We want the volume per atom of TaNbMo2P4 (Amm2) to come to 15.539 Å³, within 0.040 Å³, and ask which biaxial strain in the (001) plane achieves this. The answer comes from PBE calculations in GPAW. Only the settings -1.5, 0, +1.5 and +3 % are open to calculation, and no values in between can be tried.

Our first calculation is made at -1.5 %. It gives 15.003 Å³.

So far the value is too low. Physics gives a clear hint here: stretching a crystal usually gives it more volume. Following that hint, we move to +1.5 % and obtain 15.520 Å³.

This is within the tolerance, and the search ends here after two runs.